Find, among 12 films that contain silicon, one with a work function of 3.78 eV within 0.04 eV. Each candidate is calculated in turn with r2SCAN in VASP.

Start from mean nearest-neighbour distance, known for each candidate from earlier calculations.

| candidate | crystal structure | film | mean nearest-neighbour distance (Å) |
|---|---|---|---|
| CoNiSi3Ge(11-20) | R3m | 7.6 Å | 2.319 |
| WSi2(0001) | P6_222 | 6.6 Å | 2.515 |
| CoNi2Si6(100) | I4/mmm | 5.7 Å | 2.297 |
| TaWMoSi6(100) | Fmm2 | 6.8 Å | 2.547 |
| MoSiC2(11-20) | R3m | 9.3 Å | 1.894 |
| Pd6Si2Ge(10-10) | P-62m | 5.7 Å | 2.391 |
| TiTaSi4(100) | C2/m | 20.4 Å | 2.515 |
| CoNiSi2(010) | Pmc2_1 | 11.5 Å | 2.235 |
| MoSiGe(010) | Fdd2 | 8.8 Å | 2.491 |
| Pt2Si(10-10) | P-62m | 5.6 Å | 2.370 |
| W2MoSi4Ge2(100) | Fmm2 | 6.9 Å | 2.536 |
| HfPdSi(001) | Pnma | 15.0 Å | 2.557 |

Guide: in earlier results for films that contain silicon, the work function is mostly smaller where the mean nearest-neighbour distance is larger.

1. First, CoNi2Si6(100). Its work function comes out as 5.09 eV.
2. To bring the value down, we choose a larger mean nearest-neighbour distance. HfPdSi(001) has 2.557 Å and gives 3.81 eV.

Its value matches 3.78 eV within the tolerance, so this is the crystal looked for.